This section describes a search among 11 crystals that contain iodine for one whose density equals 2.707 g/cm³, within 0.090 g/cm³. Each candidate is calculated individually with r2SCAN in VASP 6.6.1. The table below gives the known mean atomic mass of every candidate.

| candidate | mean atomic mass (u) |
|---|---|
| Li4ICl3 (Pm-3m) | 32.63 |
| CsGeI3 (Pnma) | 117.25 |
| Hg2ICl (I4mm) | 140.88 |
| Cs2AgBiI5Br (I4mm) | 129.71 |
| Rb2IBr (P4/mmm) | 94.44 |
| SnH5CI3N2 (Amm2) | 45.37 |
| CsGeI2Br (Pmmm) | 107.85 |
| GeP2H5CI3 (Amm2) | 44.36 |
| NaSr2SiI (P4mm) | 70.64 |
| Cs3Sn2PbI9 (P-3m1) | 132.36 |
| Cs2Sn2IBr4Cl (P4/mmm) | 98.52 |

For crystals that contain iodine, previous results indicate that the density is mostly higher where the mean atomic mass is higher. The next candidate is chosen on this basis.

For Hg2ICl, the first crystal considered, the calculation gives 7.000 g/cm³. The target has been exceeded, which calls for a lower mean atomic mass. The next candidate is Li4ICl3, with 32.63 u, and the result is 2.745 g/cm³. With this result the search is complete after two runs. The crystal matches 2.707 g/cm³ within the tolerance.